The question addressed here is at which biaxial strain in the (0001) plane the minimum direct gap of AlGa2P3 (P3m1) equals 1.85 eV to within 0.04 eV. Calculations with PBEsol in the unnamed code are used to answer it. The available runs are restricted to the settings -1.2, 0, +1.2 and +2.4 %.

The search starts at 0 %, where the result is 1.71 eV.

The result lies below the target. To establish the direction, a second calculation is carried out at +1.2 %, which yields 1.44 eV.

The direction of the last step was wrong. A run at -1.2 %, on the other side, gives 1.87 eV.

This meets the target within the tolerance, and the search is concluded.